For HfPdSi (Pnma), the thickness of a film with (001) faces is sought at which the surface energy equals 2.137 J/m² within 0.009 J/m². All runs use PBE in Quantum ESPRESSO 7.5. Of all possible settings, only 3.8, 7.6, 11.4 and 15.2 Å are covered by calculations.

Starting at 15.2 Å yields 2.328 J/m². Too high a value at the very first setting, which lies at one end of the range, leaves settings on one side only. Of these, 7.6 Å is tried next and gives 2.299 J/m².

Moving further in the same direction, to 3.8 Å, gives 2.141 J/m². That result meets the target of 2.137 J/m² within the tolerance, so no further runs are needed.